Finding the share of P replaced by As that gives Be2SiGeP4 (I-4) a chosen density

The task: find the share of P replaced by As at which Be2SiGeP4 (I-4) has a density of 4.209 g/cm³, give or take 0.080 g/cm³. Calculations with MACE-MPA-0+D3(BJ), run in MACE, will answer it. In this tutorial, the only settings we can run are 0, 25, 50, 75 and 100 %.

To begin, a run at 50 % yields 3.858 g/cm³. Since the result is too low and a single run cannot show the direction, we try 100 % next, which gives 4.542 g/cm³. From the last two runs, a linear estimate puts the target at roughly 76 %. We take 75 %, the nearest available setting, and obtain 4.214 g/cm³. This result is close enough to the target of 4.209 g/cm³, and the search stops here after three runs.

To keep track of what we did, the next table gathers each run in the order it was made.

\begin{tabular}{lr}
\hline
share replaced (\%) & density (g/cm³) \\
\hline
50 & 3.858 \\
100 & 4.542 \\
75 & 4.214 \\
\hline
\end{tabular}